# Finding the share of In replaced by Al at which InAgSe2 (I-42d) reaches a target mean nearest-neighbour distance

Using r2SCAN in VASP 6.6.1, we searched for the share of In replaced by Al at which the mean nearest-neighbour distance of InAgSe2 (I-42d) equalled 2.4630 Å within 0.0040 Å. Only 0, 25, 50, 75 and 100 % were open to calculation, so the answer had to be chosen from among these values.

A first run was made at 25 %. It gave 2.5505 Å.

As the first value was too high and its trend unknown, a second run was made at 75 %, which gave 2.4716 Å.

Moving the right way but not far enough, we took a further step to 100 %. It gave 2.4618 Å.

The result was close enough to 2.4630 Å, within the tolerance, and the search stopped here.

Between the runs, interpolation gave about 96.9 % as the setting for exactly 2.4630 Å.

Each of the runs above appears in the table below, listed in the order of calculation.

| share replaced (%) | mean nearest-neighbour distance (Å) |
|---|---|
| 25 | 2.5505 |
| 75 | 2.4716 |
| 100 | 2.4618 |